This search looks for the strain along [110] under uniaxial stress that brings the volume per atom of Cu2ZnSnSe4 (I-42m) to 22.42 Å³, to within 0.01 Å³, using PBEsol+U in VASP 6.6.1. Runs are available at -2.4, -1.6, -0.8 and 0 % and at no other settings.

The search begins at 0 %, where the result is 22.56 Å³. It is known that stretching a crystal usually gives it more volume. Since the value found so far is too high, the search shifts accordingly to -0.8 %, where the result is 22.49 Å³. Fitting a straight line to the last two points puts the target near -1.60 %. At -1.6 %, the nearest setting available, the result is 22.42 Å³. This settles the question: at -1.6 % the value comes to 22.42 Å³, within range of 22.42 Å³, and it took three runs to get there.